Using PET-MAD-S 1.6 in UPET, we calculate the elastic constant C11 of 12 crystals that contain carbon one by one until one comes within 10.00 GPa of 145.04 GPa.

The table below lists the formation energy for each candidate, as found in earlier calculations.

\begin{tabular}{lr}
\hline
candidate & formation energy (eV/atom) \\
\hline
Si5Ge2SnC4 (P3m1) & 0.3189 \\
TiWGeC (R3m) & -0.4321 \\
HfTi2CN2 (I4/mmm) & -1.6609 \\
Ta2W3CN4 (I4/mmm) & -0.3764 \\
TiNbAlC (R3m) & -0.7079 \\
Si4GeSnC2 (P3m1) & 0.3701 \\
ZrTa2SiC4 (P3m1) & -0.1902 \\
Tl4C3 (R-3m) & 1.4903 \\
Al5PC3 (P6\_3mc) & -0.2467 \\
HfSi5C6 (P3m1) & -0.2361 \\
ZrTa4C5 (R-3m) & -0.8082 \\
ZrHf2C2N (I4mm) & -1.4303 \\
\hline
\end{tabular}

To choose among the candidates, we lean on earlier results for crystals that contain carbon. In those, a higher formation energy mostly came with a lower elastic constant C11.

1. First up is ZrTa4C5, with an elastic constant C11 of 440.38 GPa.
2. The result is above the target, so we move to a higher formation energy and try Tl4C3, at 1.4903 eV/atom. It gives 142.16 GPa.

This crystal meets the target of 145.04 GPa within the tolerance, and the search ends.